**Finding the biaxial strain in the (001) plane at which NbVCN (P4/mmm) reaches a wanted strain normal to the plane**

This search targets a strain normal to the plane of 1.0 % (within 0.1 %) for NbVCN (P4/mmm), varying the biaxial strain in the (001) plane. All runs use PBEsol in VASP 6.6.1. Runs can be performed at -2.4, -1.2, +1.2 and +2.4 %, but not at any intermediate setting.

Our first run is at +2.4 % and gives −1.0 %. The result so far is too low. Since a crystal that is stretched in a plane usually gets thinner across it, we move to +1.2 %, which gives −0.5 %. By a linear estimate the target lies near −2.4 %. The nearest setting we can use is −2.4 %, which gives 1.0 %. This lies within the tolerance, which completes the search.